To find which of 14 crystals of two elements reaches a density of 12.5 g/cm³ (within 0.4 g/cm³), I calculated candidates one after the other using PBE0 in VASP. Below is the mean atomic mass of each candidate, which was known beforehand.

| candidate | mean atomic mass (u) |
|---|---|
| BAs (CsCl type) | 42.87 |
| InSb3 (Fm-3m) | 120.03 |
| PtSe (rock salt) | 137.03 |
| InPd (rock salt) | 110.62 |
| KBr (zinc blende) | 59.50 |
| ZnCu (CsCl type) | 64.46 |
| CsH (rock salt) | 66.96 |
| PtSe (WC type) | 137.03 |
| Na2S (antifluorite) | 26.01 |
| SnO (CsCl type) | 67.35 |
| InAs (zinc blende) | 94.87 |
| NaH (zinc blende) | 12.00 |
| GaN (wurtzite) | 41.87 |
| NaI (rock salt) | 74.95 |

To choose, I relied on what earlier results show for crystals of two elements: where the mean atomic mass is higher, the density is mostly higher too.

First up was CsH, with a result of 3.4 g/cm³.

With the result too low, PtSe (rock salt) came next because of its higher mean atomic mass (137.03 u). It gave 12.7 g/cm³.

This one fits, and the search ended after two runs.